**NaLaSn2O6 (I-42m): density as a function of biaxial strain in the (110) plane**

For NaLaSn2O6 (I-42m), the biaxial strain in the (110) plane was sought at which the density equalled 6.48 g/cm³ to within 0.02 g/cm³. The density was calculated with PBEsol using VASP 6.6.1. The calculations were restricted to -2, -1, 0, +1 and +2 %, and no other settings were available.

The initial setting was 0 %, for which 6.39 g/cm³ was obtained.

The current value was too low, and because stretching a crystal usually lowers its density, the search turned to the side this implied. At -1 % the result was 6.47 g/cm³.

This met the target of 6.48 g/cm³ within the tolerance, and no further runs were made.